### Finding the biaxial strain in the (001) plane that gave Mg2In2CdSiO8 (Cm) a set density

The question was at which biaxial strain in the (001) plane the density of Mg2In2CdSiO8 (Cm) came to 5.26 g/cm³, within 0.01 g/cm³. This was answered by PBE calculations in VASP 6.6.1. Settings available for the runs: -1.6, -0.8, 0, +0.8 and +1.6 %. Nothing in between could be run.

The series began at 0 %, with a result of 5.23 g/cm³.

The value so far was too low. Since stretching a crystal usually lowers its density, the next run used −1.6 %, on the side this pointed to, and gave 5.29 g/cm³.

From a straight line through the last two points, the target lay at about −0.80 %. At −0.8 %, the nearest available setting, the result was 5.26 g/cm³.

That met the target within the tolerance. The search was closed after three runs.